Target: minimum direct gap of VInC2 (R3m) equal to 0.89 eV within 0.01 eV, varying biaxial strain in the (11-20) plane. Method PBEsol, code VASP. The setting can only take the values 0, +1.5, +3 and +4.5 %.

First run, at 0 %: 1.17 eV. Result of the first run is too high, and it was taken at the outermost setting. The search therefore continues on the only side left, with +1.5 %, giving 1.16 eV. That step went the right way but not far enough, so next is +3 %: 1.08 eV. Continuing in the same direction to +4.5 % gives 0.89 eV. That is close enough to 0.89 eV to be within the tolerance, so no further runs are needed.

Each run mentioned above is listed below, in the order it was performed.

| strain (%) | minimum direct gap (eV) |
|---|---|
| 0 | 1.17 |
| 1.5 | 1.16 |
| 3 | 1.08 |
| 4.5 | 0.89 |